We determine, with PBE calculations in the unnamed code, the biaxial strain in the (001) plane that brings the mean nearest-neighbour distance of CoNi3Si8 (Pmmm) to 2.3413 Å within 0.0020 Å. Calculations are available only at -2, -1, 0, +1 and +2 %.

At −2 %, the first run yields 2.3089 Å.
It is known that stretching a crystal usually moves its atoms apart. With the value so far too low, the search moves to 0 %, which yields 2.3272 Å.
A linear estimate from the last two runs places the target near +1.5 %. The closest setting that can be run is +2 %, and it gives 2.3400 Å.
With this result inside the tolerance, the search is complete after three runs.